Which of 12 crystals that contain gallium had a minimum direct gap of 2.015 eV, within 0.070 eV? We calculated one candidate after another with PBEsol in Quantum ESPRESSO 7.5. Earlier calculations had given the formation energy for every candidate, as listed below.

| candidate | structure | formation energy (eV/atom) |
|---|---|---|
| Sc4GaInN6 | Cm | −1.362 |
| Ga5InAs6 | P31m | −0.279 |
| AlGa4Sb5 | R3m | −0.117 |
| AlGa4As3P2 | R3m | −0.365 |
| Ga3As2P | I-4m2 | −0.342 |
| AlGa3Sb4 | R3m | −0.123 |
| Sc3Al2GaN6 | P3m1 | −1.419 |
| GaB3P4 | P-43m | −0.224 |
| Mg2GaIn3O8 | R-3m | −2.008 |
| Al3GaSe6 | Cm | −0.713 |
| AlGa4As4P | Imm2 | −0.356 |
| AlGa3Sb4 | P-43m | −0.121 |

In earlier results for crystals that contain gallium, the minimum direct gap was mostly smaller when the formation energy was higher. The candidates were chosen with this in mind.

For the first candidate, Al3GaSe6, the minimum direct gap came out as 1.226 eV. Too low: the next choice was Sc4GaInN6, whose formation energy was lower at −1.362 eV/atom. The result was 1.333 eV. This was too low, so the next candidate had a lower formation energy: Mg2GaIn3O8, at −2.008 eV/atom. It gave 1.970 eV. It met the target of 2.015 eV, so no further crystals were examined.